## Tuning the mean nearest-neighbour distance of TiAl2 (Cmmm) by strain along [100] under uniaxial stress

The aim is the strain along [100] under uniaxial stress at which TiAl2 (Cmmm) has a mean nearest-neighbour distance of 2.7432 Å, within 0.0010 Å. Runs with PET-OMat-S in UPET are used to find it. Runs are available only at -2.4, -1.2, 0, +1.2 and +2.4 %.

The run at 0 % comes first and gives 2.7283 Å. It is known that stretching a crystal usually moves its atoms apart. The value so far being too low, +2.4 % was chosen next and gave 2.7428 Å. This meets the target of 2.7432 Å within the tolerance, and the search stops after two runs.